## Finding the strain along [1-100] under uniaxial stress that gives GaN (wurtzite) a target transverse strain

Task: find the strain along [1-100] under uniaxial stress at which the transverse strain of GaN (wurtzite) reaches 0.6 %, within 0.1 %. Each run calculates the transverse strain with PET-OMat-S in UPET 0.3.1. Runs are possible only at -2.4, -1.2, +1.2 and +2.4 %.

The search starts at +2.4 % with a result of −0.5 %. So far the value is too low. Given that a crystal that is stretched in one direction usually shrinks across it, +1.2 % is run next and produces −0.3 %.

Continuing in the same direction to −1.2 % gives 0.2 %. Drawing a straight line through the last two runs puts the target at about −3.1 %. The run at −2.4 %, nearest to it, gives 0.5 %. This is within the tolerance, so the search ends.